## Finding the shear strain between [1-100] and [11-20] that gives LaTm (WC type) the mean nearest-neighbour distance we want

Here we're looking for the shear strain between [1-100] and [11-20] that gives LaTm (WC type) a mean nearest-neighbour distance of 3.6765 Å, within 0.0006 Å. The calculations are done with PBE in VASP. Keep in mind that the choices are 0, +1.12, +2.25 and +3.38 %. We can't do a run at any other setting.

Our first run is at 0 %, and it comes out at 3.6846 Å. Too high on the first try, and that was at the end of the range, so there is nothing further in that direction. We go to +1.12 %, which comes out at 3.6797 Å. A straight line through the last two runs hits the target at about +1.9 %. The nearest setting we can use is +2.25 %, which gives 3.6763 Å. So we're within the tolerance, and that ends the search.